We have 10 crystals that contain phosphorus. We want one whose mean nearest-neighbour distance is 2.1682 Å, give or take 0.0100 Å. The mean nearest-neighbour distance comes from SevenNet-0 calculations in SevenNet 0.13.0, one crystal after another. The table below gives the mean atomic mass of all candidates. These values are known beforehand.

```
candidate           mean atomic mass (u)
Al2Ga3P5 (R3m)                        42
Si5GeP8 (Pm)                          33
K3P (P6_3/mmc)                        37
AlIn5P6 (Pm)                          66
AlGa5As5P (P3m1)                      65
AlGa4As4P (R3m)                       64
FeP4 (C2/c)                           36
Be4Si3GeAs4P4 (Cm)                    39
Al4B4P7N (Cm)                         24
Al7As6P (R3m)                         48
```

We use a trend from earlier results. In crystals that contain phosphorus, the mean nearest-neighbour distance is mostly larger when the mean atomic mass is higher. The search begins with Al2Ga3P5, which gives 2.3832 Å. Above the target. Next candidate: Si5GeP8, with a lower mean atomic mass of 33 u. Result: 2.2637 Å. A straight line through the last two results reaches the target at a mean atomic mass near 26 u. The closest candidate still left is Al4B4P7N (24 u), which gives 2.0072 Å. The search ends here without a match. The results so far and the search rule place the wanted mean atomic mass between 24 u and 33 u. No untried candidate falls in that range. The closest result is that of Si5GeP8, at 2.2637 Å.